We require a crystal, from 11 crystals of three elements, whose volume per atom is 22.4 Å³ (tolerance 0.4 Å³). Each candidate is calculated in turn with VASP at the PBE level. For guidance, the mean atomic mass of each candidate, already known, is tabulated below.

```
candidate          mean atomic mass (u)
Si9N8O6 (P1)                      20.04
B3Sb2P (P-6m2)                    51.15
La2OF2 (P6_3/mmc)                 66.36
NaIrRe4 (F-43m)                  160.01
Li3Ta2O (P6/mmm)                  66.45
Au2PtSe4 (Cmmm)                  129.27
LiAuS2 (I4/mcm)                   67.01
Li3SeF (P6_3/mmc)                 23.76
Al3Si2I (R-3m)                    44.00
Ca2PbSe3 (P6/mmm)                 87.38
InCd4O (P6/mmm)                   96.74
```

Among crystals of three elements, a higher mean atomic mass has generally gone with a larger volume per atom in earlier results, and the search is steered accordingly.

LiAuS2 was calculated first and gives 18.4 Å³. This is below the target, so a crystal with a higher mean atomic mass was chosen next: InCd4O, whose mean atomic mass is 96.74 u. It gives 22.4 Å³. This crystal fits the target, and the search stops here.